Search over pressure for a target density in Ba2Zr6BCl17 (I4/m)

The target is a density of 3.70 g/cm³ for Ba2Zr6BCl17 (I4/m), with a tolerance of 0.01 g/cm³. We vary the pressure and compute each setting with MACE-MPA-0+D3(BJ) in MACE. We restrict the calculations to the settings 0, 0.5, 1 and 1.5 GPa, since the setup admits no others.

We start at 0 GPa and obtain 3.63 g/cm³. So far the value is too low. We know that pressure raises the density. The next run therefore uses 1 GPa and returns 3.77 g/cm³. A straight line through the two latest runs points to about 0.50 GPa. The closest available setting, 0.5 GPa, returns 3.70 g/cm³. With 3.70 g/cm³ at 0.5 GPa, we reach the target of 3.70 g/cm³. We stop after three runs.